We set out to find which of 17 crystals that contain gallium has an effective electron mass of 0.28 mₑ, within 0.01 mₑ, calculating the effective electron mass with PBEsol in Quantum ESPRESSO 7.5 for one candidate at a time. Earlier calculations have already given the band gap for every candidate, and these values are collected in the following table.

| candidate | structure | band gap (eV) |
|---|---|---|
| AlGa5In2N8 | Cm | 1.1 |
| ScGaIn2N4 | Pm | 1.0 |
| MgGa2GeN4 | Pmm2 | 0.9 |
| AlGaIn3N5 | Cm | 0.4 |
| Zn3AlGaO6 | R3m | 1.3 |
| Ga3InCd2O8 | R-3m | 1.4 |
| Al4GaBN6 | Cm | 3.8 |
| GaPO4 | Pnma | 3.8 |
| GaAuO3 | Cc | 1.3 |
| Al3Ga2P4N | Imm2 | 0.7 |
| Mg2Ga3InO8 | R-3m | 2.7 |
| Zn4Ga2O7 | P6_3/mmc | 1.0 |
| Y3Ga2InN6 | Cm | 1.3 |
| Ga3AlN4 | R3m | 2.1 |
| GaN | zinc blende | 1.7 |
| AlGa2SbAs2 | Imm2 | 0.4 |
| AlGaIn2Te6 | P1 | 0.6 |

Among crystals that contain gallium, a larger band gap has generally gone together with a larger effective electron mass in earlier results, so the search was steered accordingly. The search opened with GaN, which gave 0.16 mₑ. That was lower than wanted, so the search continued with Ga3AlN4, which has a larger band gap at 2.1 eV. Its result was 0.19 mₑ. Since the value lay below the target, the next candidate was Mg2Ga3InO8, which has a larger band gap of 2.7 eV, and its calculation returned 0.27 mₑ. That matches the target of 0.28 mₑ, and the search was complete.